Among 12 crystals that contain sulfur, we look for one whose band gap comes to 0.94 eV within 0.07 eV, calculating the band gap with PBE0 in VASP for one candidate after another. It should be said that the structures were not relaxed in these calculations but had been relaxed beforehand with PBE+D3(BJ).

The mean atomic mass is already known for every candidate and is listed in the table below.

| candidate | structure | mean atomic mass (u) |
|---|---|---|
| SiS2 | Ibam | 31 |
| Ga6TeSe3S2 | P321 | 71 |
| Sb8SeS11 | Pm | 70 |
| Ga3InS4 | P3m1 | 57 |
| Al8Te2Se3S3 | P3m1 | 50 |
| Hf2Se3S | P3m1 | 104 |
| Bi4Te3S3 | R3m | 131 |
| TiSn3Se6S2 | P3m1 | 78 |
| Hf3Se5S | P3m1 | 107 |
| Ga2S3 | P-3m1 | 47 |
| Sb4Te5S | Pm | 116 |
| WSeS | P-6m2 | 98 |

Earlier results for crystals that contain sulfur show that those with a higher mean atomic mass mostly have a smaller band gap. This guides the choice among the candidates.

Taking Ga2S3 as the first candidate, we obtain a band gap of 1.59 eV. The value is above the target, and the next candidate is therefore Sb8SeS11, whose mean atomic mass of 70 u is higher. Its result is 2.36 eV. That Sb8SeS11 moves the result away from the target runs against the rule of thumb and indicates that more than the mean atomic mass is involved. The search continues from here. To bring the result down, a crystal with a higher mean atomic mass is chosen, namely Sb4Te5S at 116 u, and it yields 0.91 eV. The value lies within the tolerance, so this is the crystal the search was meant to find.